Crystals of space group Pmmn that contain oxygen with a desired band gap

This search identifies, among 10 crystals of space group Pmmn that contain oxygen, a crystal whose band gap equals 3.079 eV within 0.100 eV, calculating one candidate at a time (PBE, CP2K). Before these calculations, each structure was relaxed with PBEsol. Known values of mean atomic mass for all candidates are given below.

```
candidate  mean atomic mass (u)
CsRbO2                     62.6
LiV2O5                     23.6
LiNb2O5                    34.1
Sr2CaWO6                   49.5
NaV2O5                     25.6
RbV2O5                     33.4
KTa3O8                     59.2
V2O5                       26.0
LiTa3O8                    56.5
KV2O5                      27.6
```

Earlier results show that crystals of space group Pmmn that contain oxygen with a higher mean atomic mass mostly have a larger band gap. The selection follows this trend. For NaV2O5, the first candidate, the band gap is 0.350 eV. This is too low, so a crystal with a higher mean atomic mass follows: LiTa3O8 (56.5 u), giving 3.109 eV. This is the crystal sought, found after two runs.